The minimum direct gap of AlP (zinc blende) was calculated with Quantum ESPRESSO at the r2SCAN level for several values of the biaxial strain in the (111) plane, until a value of 3.19 eV was reached within 0.05 eV. All calculations were performed on geometries previously relaxed with PBEsol. Only the settings 0, +1, +2 and +3 % could be sampled in the calculations.

The first calculation, performed at 0 %, yielded 3.78 eV. The first run sat at the edge of the available settings and exceeded the target. The search therefore moved inward to +1 %, where the result was 3.55 eV. A straight line through the last two runs reaches the target at about +2.6 %. The nearest available setting, +3 %, gave 3.06 eV. Linear estimation from the last two runs gives approximately +2.5 %. The calculation was therefore performed at +2 %, the nearest setting available, and gave 3.30 eV. The target of 3.19 eV falls between the results obtained with +2 % and +3 %, which are neighbouring settings, yet neither result lies within the tolerance. The nearer value, 3.30 eV, corresponds to +2 %. An estimate of approximately +2.5 % is obtained by linear interpolation.